To find a crystal among 15 crystals of space group P2_1/c that contain oxygen with a mean nearest-neighbour distance of 2.29 Å (within 0.02 Å), candidates were calculated one after another at the MACE-MPA-0 level using MACE 0.3.16.

Each candidate's mean atomic mass, known in advance, is listed below.

```
candidate,mean atomic mass (u)
La2ScAlO6,44.6
GeTe2O6,47.1
RbPH2O4,22.8
SiAs2O7,29.0
Sr2TaBiO6,66.1
LiLa2RuO6,48.2
MgSc2GeO6,28.3
TaSbO,106.2
WO3,58.0
ZrO2,41.1
Li2SO4,15.7
CaMgO4,21.4
HfNbO4,55.9
YTaO4,55.6
La2MgZrO6,48.9
```

For crystals of space group P2_1/c that contain oxygen, earlier results indicate that the mean nearest-neighbour distance is mostly larger where the mean atomic mass is higher. We use this to guide the choice.

1. The search starts with LiLa2RuO6, which yields a mean nearest-neighbour distance of 2.08 Å.
2. Being too low, this led us to a candidate with a higher mean atomic mass, namely Sr2TaBiO6 (66.1 u), for which the calculation gives 2.16 Å.
3. The value lies below the target, and the next candidate, TaSbO, has a higher mean atomic mass of 106.2 u. It yields 2.29 Å.

The search therefore ends with this crystal, which is the one that was sought.